## Finding a wanted lattice parameter c among crystals of space group P31m that contain tellurium

Among 12 crystals of space group P31m that contain tellurium, I searched for one with a lattice parameter c of 7.4262 Å, within 0.0300 Å. The calculations used PET-OMAD-S in UPET, one candidate per run. Below is the mean atomic mass of each candidate, known before the search.

| candidate | mean atomic mass (u) |
|---|---|
| CdHg5Te6 | 156.75 |
| ZnCd5Te6 | 116.09 |
| Mg6Te2SeS3 | 48.02 |
| Mg5ZnTe6 | 79.38 |
| Cd6TeSe2S3 | 88.02 |
| Zn3Cd3TeSe3S2 | 80.17 |
| Cd6Te2SeS3 | 92.07 |
| ZnHg5Te6 | 152.83 |
| Zn6Te2SeS3 | 68.55 |
| Be5CdTe6 | 76.92 |
| Mg5CdTe6 | 83.29 |
| Cd3Hg3Te2SeS3 | 114.11 |

Earlier results for crystals of space group P31m that contain tellurium show that those with a higher mean atomic mass mostly have a larger lattice parameter c. I used that to choose among the candidates. Zn3Cd3TeSe3S2 came first. Its lattice parameter c is 6.8024 Å. Too low, so I picked ZnHg5Te6, whose mean atomic mass is higher at 152.83 u. Its result is 7.4707 Å. That is too high. So the next candidate has a lower mean atomic mass: ZnCd5Te6, at 116.09 u. It gives 7.4510 Å. With 7.4510 Å, ZnCd5Te6 is within the tolerance. The search ended after three runs.